Finding a target volume per atom among crystals that contain oxygen

To find a crystal with a volume per atom of 13.6 Å³, within 0.3 Å³, candidates from a set of 16 crystals that contain oxygen are calculated one by one. The calculations use PBEsol in VASP 6.6.1.

Each candidate's mean atomic mass was available from the start and is listed below.

```
candidate                  mean atomic mass (u)
SrCaZrSnO6 (P4mm)                          43.4
BaY2PdO5 (Immm)                            55.7
K2MgC2O6 (R-3m)                            20.2
Mg2CuO3 (Immm)                             26.7
CaHfAl2O6 (P4/mmm)                         36.9
Lu2NbVO8 (C2)                              51.8
Mg2RuO4 (Cmce)                             30.5
W2MoO9 (P4/mmm)                            50.6
Nb2CoO6 (P4_2/mnm)                         37.9
Al2CO (I-42d)                              20.5
CsBiO3 (cubic perovskite)                  78.0
Li8SiGeO8 (Amm2)                           15.8
MnSiO3 (R-3)                               26.2
Sn2Pb4Sb2O13 (Imm2)                        72.3
Ge2SnO3 (I4/mmm)                           52.0
AlAgO2 (I-42d)                             41.7
```

Within crystals that contain oxygen, previous results show a link between the two properties: a higher mean atomic mass mostly means a larger volume per atom. The next candidate is chosen with this in mind. The first candidate is Mg2CuO3, and its volume per atom comes out as 10.0 Å³. The last result is too low, so a crystal with a higher mean atomic mass is next: BaY2PdO5, whose mean atomic mass is 55.7 u. It gives 14.3 Å³. A linear estimate from the last two results places the target near a mean atomic mass of 51.0 u. The closest remaining candidate is W2MoO9, at 50.6 u. It gives 13.7 Å³. This is the crystal that was looked for, found after three runs.